Which pressure gives Y (hcp) a Fermi velocity of 2.602 ×10⁵ m/s, within 0.004 ×10⁵ m/s? Runs with PBE in Quantum ESPRESSO 7.5 settle it. The available settings are 0, 2, 4 and 8 GPa, and no others can be run.

A run at 0 GPa yields 2.573 ×10⁵ m/s. Starting at the extreme setting left a value that is too low. Every remaining setting lies on one side. The next run uses 2 GPa and gives 2.590 ×10⁵ m/s. A linear estimate from the last two runs puts the target near 3.4 GPa. The closest setting, 4 GPa, gives 2.601 ×10⁵ m/s. Close enough to the target. Search finished after three runs.